### Search for a target volume per atom among crystals of space group P2/m

Question: which of the 11 crystals of space group P2/m has a volume per atom of 11.6 Å³, within 0.3 Å³? I calculate the volume per atom with SevenNet-0 in SevenNet, one candidate at a time.

I already have the mean atomic mass for each of them:

| candidate | mean atomic mass (u) |
|---|---|
| Nb4Co7Cu | 71 |
| TiGe3O8 | 33 |
| ZrHfNb2N4 | 64 |
| Cu4SiSnO8 | 38 |
| FeNiPtIr | 125 |
| Sn6SeS5 | 79 |
| ZrGe3O8 | 36 |
| TaNbW2 | 160 |
| HfGe3O8 | 44 |
| ZrHf2NbN4 | 75 |
| MnCoP4 | 40 |

I go by a trend from earlier results for crystals of space group P2/m: the ones with a higher mean atomic mass mostly also have a larger volume per atom.

The first crystal I calculate is HfGe3O8, with a volume per atom of 10.5 Å³. The result is too low. Next is Nb4Co7Cu, with a mean atomic mass of 71 u, which is higher. It gives 12.9 Å³. A straight line through the last two results puts the target at a mean atomic mass of about 56 u. Of the candidates left, ZrHfNb2N4 is nearest (64 u), and it gives 11.5 Å³. That is the one. I stop here.